### Screening crystals of space group R3m for a target density

We go through 13 crystals of space group R3m one at a time, computing the density with r2SCAN in GPAW 26.7.0, until one lands within 0.200 g/cm³ of 5.192 g/cm³.

Each candidate comes with a known mean atomic mass, as follows:

| candidate | mean atomic mass (u) |
|---|---|
| ScNbCS | 45.48 |
| Si3Ge3SnC | 54.11 |
| MgSnBi2 | 140.24 |
| ZnBeTeS | 58.51 |
| InAlSb2 | 96.33 |
| GaAlP2 | 39.66 |
| LiAlO2 | 16.48 |
| ZnCd3Te3S | 102.18 |
| RbO3F | 30.49 |
| MgHgS2 | 72.25 |
| CaZrPI | 72.29 |
| InTlSeS | 107.56 |
| CdPbTeS | 119.82 |

For crystals of space group R3m, earlier results link a higher mean atomic mass to a higher density in most cases. That guides which candidate comes next. We start with MgSnBi2 and get 6.240 g/cm³. We need a lower value and turn to CdPbTeS, with a lower mean atomic mass of 119.82 u. It returns 7.357 g/cm³. The result for CdPbTeS moves away from the target, against the rule of thumb. So the mean atomic mass is not all that counts, and we continue. Since the value is too high, we try Si3Ge3SnC, which has a lower mean atomic mass (54.11 u). Result: 4.569 g/cm³. A straight line through the last two results puts the target at a mean atomic mass of about 68.79 u. Of the candidates left, MgHgS2 comes nearest (72.25 u) and gives 4.910 g/cm³. From the last two results, a straight line places the target at a mean atomic mass of about 87.25 u. InAlSb2, with 96.33 u, lies closest and yields 4.996 g/cm³. This is the crystal we want, and the search ends.